This section describes a search among 11 crystals of space group P-3m1 that contain molybdenum for a density of states near the Fermi level of 0.52 states/eV per atom, within a tolerance of 0.02 states/eV per atom. Each candidate was calculated in turn with PBEsol as implemented in the unnamed code. From earlier calculations, the mean nearest-neighbour distance of each candidate is known. We list these values here.

```
candidate  mean nearest-neighbour distance (Å)
NbMoAs2                                 2.5594
Ti4Mo2CN                                2.2668
RuMo                                    2.6580
MgMnMo2N4                               2.0930
VMoC2                                   2.1237
VMo3N4                                  2.1203
TaMoC2                                  2.2156
W5Mo4                                   2.7125
IrMo                                    2.6646
WMoN2                                   2.1634
TiAlMoC                                 2.2610
```

Earlier results for crystals of space group P-3m1 that contain molybdenum show that those with a larger mean nearest-neighbour distance mostly have a higher density of states near the Fermi level. We use this to guide the choice of candidates. We started with VMo3N4, which gives 0.42 states/eV per atom. The result falls short of the target, which points to a crystal with a larger mean nearest-neighbour distance. For TiAlMoC, with 2.2610 Å, the value is 0.30 states/eV per atom. The result for TiAlMoC moved away from the target, against the rule of thumb, so the mean nearest-neighbour distance is not all that matters here. The search continues nonetheless. Since the result is too low, we moved to a larger mean nearest-neighbour distance and calculated NbMoAs2 (2.5594 Å), obtaining 0.45 states/eV per atom. Fitting a straight line to the last two results gives a mean nearest-neighbour distance of about 2.6987 Å for the target. The next candidate is W5Mo4 (2.7125 Å), the nearest one remaining, which gives 0.51 states/eV per atom. This crystal satisfies the target of 0.52 states/eV per atom, which ends the search.